The task is to find the pressure that gives Cr (bcc) a volume per atom of 11.144 Å³, to within 0.010 Å³. The volume per atom is calculated with PBEsol in Quantum ESPRESSO 7.5. The settings open to calculation are 0, 2, 4, 6 and 8 GPa.

Starting at 4 GPa, we obtain 10.998 Å³.

At this stage the value is too low. Because pressure lowers the volume per atom, the search moves to 2 GPa. The result is 11.069 Å³.

By a linear estimate, the target lies at about -0.1 GPa. The closest setting we can use is 0 GPa, which gives 11.145 Å³.

The result falls within the tolerance around the target. The search is complete after three runs.

The runs discussed so far are summarised in the table below, in the sequence in which they were performed.

```
pressure (GPa)  volume per atom (Å³)
4                             10.998
2                             11.069
0                             11.145
```